The question is at which pressure the lattice parameter c of Ta3AlCo6Ir2 (Cm) reaches 8.214 Å, within 0.007 Å. I answer it with PET-OMat-S calculations in UPET. The set of settings I can compute is fixed to 0, 3, 6 and 12 GPa, and no other setting can be checked.

At 0 GPa, the first calculation yields 8.281 Å. The last run left the value too high. Given that pressure usually shortens the lattice parameters, the next setting should be 3 GPa. With it I get 8.245 Å.

I estimate the target at about 5.6 GPa with a straight line through the previous two runs. Running at 6 GPa, the nearest setting, I obtain 8.210 Å. This is close enough to 8.214 Å, so no further run is needed.